**The biaxial strain in its plane at which Sn5SeS9 (single layer) attains a given film height**

At what biaxial strain in its plane does the film height of Sn5SeS9 (single layer) come to 3.14 Å, within 0.01 Å? This is settled by calculations with PBEsol in VASP. Calculations are available only at 0, +1, +2 and +3 %.

At +1 %, the first run yields 3.17 Å.

With the value too high and only one run so far, a second run at 0 % is needed. It yields 3.21 Å.

A linear estimate from the last two runs puts the target near +1.7 %. The closest setting available is +2 %, which gives 3.14 Å.

The search thus ends after three runs, the target of 3.14 Å being met within the tolerance.